# Target minimum optical phonon frequency among crystals of space group R-3m

The question is which of 14 crystals of space group R-3m has a minimum optical phonon frequency of 279 cm⁻¹, within 7 cm⁻¹. The minimum optical phonon frequency is calculated for one candidate at a time with vdW-DF-cx in SIESTA.

For reference, volume per atom is listed below for all candidates, taken from calculations made earlier.

```
candidate,volume per atom (Å³)
NaCrS2,17.68
K2BrCl,33.75
ScAlN2,9.89
Ba2CuO2F,21.51
ScInN2,12.10
LiCoO2,8.06
GaCuO2,11.18
K5ICl4,33.67
Sb2S3,24.06
Ca2P,32.84
Cu3AgO2,14.07
InAgO2,15.06
Sb2Se3,27.23
HfTaC2,11.65
```

Previous calculations on crystals of space group R-3m mostly show a lower minimum optical phonon frequency for those with a larger volume per atom. The search was guided accordingly.

1. The first candidate is Ca2P, for which 155 cm⁻¹ is obtained.
2. Since the value is too low, a smaller volume per atom is looked for. NaCrS2 (17.68 Å³) is chosen and gives 166 cm⁻¹.
3. The result is below the target. LiCoO2, whose volume per atom is smaller (8.06 Å³), is calculated next, and 279 cm⁻¹ is obtained.

With this, the sought crystal is found, and no further candidates were calculated.